Which biaxial strain in the (010) plane gives BN (Fmm2) a volume per atom of 8.93 Å³, within 0.02 Å³? We find out by calculation with vdW-DF-cx in SIESTA 5.4.2. Runs are available only at -1, -0.5, 0, +0.5 and +1 %.

First run: at 0 %, the result is 8.73 Å³. At this point the value is too low. A known fact helps here: stretching a crystal usually gives it more volume. It points the search toward +0.5 %. The value for +0.5 % is 8.82 Å³.

The last two runs define a straight line. That line hits the target at roughly +1.11 %. The run at +1 %, the nearest setting, gives 8.92 Å³. This falls within the tolerance. No further runs are needed.

The table lists every run described above, in the order in which it was made.

| strain (%) | volume per atom (Å³) |
|---|---|
| 0 | 8.73 |
| 0.5 | 8.82 |
| 1 | 8.92 |